Screening crystals that contain antimony by formation energy

This search goes through 12 crystals that contain antimony to find one whose formation energy is −0.3120 eV/atom, within 0.0300 eV/atom. Candidates are run one at a time with vdW-DF-C09 in SIESTA. For every candidate, the mean atomic mass is known beforehand and given below.

\begin{tabular}{lr}
\hline
candidate & mean atomic mass (u) \\
\hline
GaSb3Te2Se2S2 (Cm) & 91.2 \\
In3AuSb2Te2 (P-4m2) & 130.0 \\
K4AgAuSb2 (C2/m) & 88.1 \\
Sb10Se3 (R-3m) & 111.9 \\
AlGaIn2Sb4 (Amm2) & 101.7 \\
SbAsTe2Se (R3m) & 106.2 \\
K4AgAuSbAs (Cm) & 82.2 \\
GaSbBr (P-3m1) & 90.5 \\
InSbTe2Se (R3m) & 114.2 \\
ScGe2SbSe5 (P3m1) & 78.5 \\
Li2NbSbO6 (R-3) & 32.5 \\
GaSbI (P-3m1) & 106.1 \\
\hline
\end{tabular}

To choose the next candidate, the workflow relies on earlier results for crystals that contain antimony: in these, a higher mean atomic mass mostly comes with a higher formation energy. The first candidate is ScGe2SbSe5, and its formation energy comes out as −0.7081 eV/atom. Too low, so we choose a higher mean atomic mass. The next candidate is GaSb3Te2Se2S2 (91.2 u), which gives −0.3228 eV/atom. This crystal therefore meets the target of −0.3120 eV/atom, and the search is complete after two runs.